**Screening crystals that contain dysprosium for a target net spin moment per atom**

Here the candidates are 13 crystals that contain dysprosium, and the target is a net spin moment per atom of 1.26 μB within 0.04 μB. We compute it with PBE in VASP for one crystal at a time. From earlier calculations we have the following values of mean nearest-neighbour distance for the candidates.

```
candidate	mean nearest-neighbour distance (Å)
DyBi2ClO4 (P4/mmm)	2.4172
SrDyCdSbO6 (F-43m)	2.2011
DyAl2 (cubic Laves)	2.9517
Li2DyIn (Heusler)	3.0191
DyH3O3 (P6_3/m)	1.1816
DyAgS2 (R-3m)	2.7712
BaSrDySbO6 (F-43m)	2.2273
LiDyS2 (R-3m)	2.7333
SrDyMgSbO6 (F-43m)	2.1954
DyBi (rock salt)	3.2013
DyBi2O4F (P4/mmm)	2.3825
SrCaDySbO6 (F-43m)	2.2039
DyAlO3 (R-3c)	1.9795
```

In earlier work on crystals that contain dysprosium, crystals with a larger mean nearest-neighbour distance mostly had a larger net spin moment per atom. We rely on this trend, within crystals that contain dysprosium, to pick the next candidate. Our first candidate, DyBi2ClO4, gives 0.63 μB. As the value falls short of the target, the next candidate is chosen with a larger mean nearest-neighbour distance. This is DyAl2 (2.9517 Å), which yields 1.59 μB. The linear estimate through the last two points is a mean nearest-neighbour distance of about 2.7680 Å. We calculate DyAgS2, whose mean nearest-neighbour distance of 2.7712 Å is closest, and get 1.25 μB. We have found the crystal we were looking for, after three runs.